Target: a minimum optical phonon frequency of 147.90 cm⁻¹ (within 0.60 cm⁻¹) for CoNi3Si8 (Pmmm). The biaxial strain in the (001) plane is varied and each setting is calculated with PET-MAD-S 1.6 in UPET. The answer is limited to the computed settings, which are -2, -1, 0, +1 and +2 %.

A first calculation at +2 % yields 136.47 cm⁻¹. Because the first run, at the end of the range, gave too low a value, all remaining candidates lie on one side. The next is 0 %, with a result of 143.84 cm⁻¹. A linear estimate through the last two points gives about -1.1 %, so the next run is at -1 %. It yields 146.46 cm⁻¹. A straight line through the last two runs reaches the target at about -1.5 %. The nearest available setting, -2 %, gives 148.06 cm⁻¹. This is within the tolerance of the target, and the search ends after four runs.